## Band gap of PbO2 (Pbcn) and the thickness of a film with (010) faces required for a given value

The task is to find the thickness of a film with (010) faces at which PbO2 (Pbcn) has a band gap of 0.30 eV, to within 0.02 eV. The answer is sought through GAM calculations in VASP. Structural relaxation had been carried out earlier with r2SCAN. The available runs are limited to the settings 5.9, 8.9, 11.9 and 14.8 Å.

Starting at 14.8 Å, one obtains 0.15 eV.

The search began at the end of the range. That first value was too low. So the remaining settings all lie on one side. Next comes 8.9 Å, which gives 0.30 eV.

The result meets the target within the tolerance, and the search stops here, after two runs.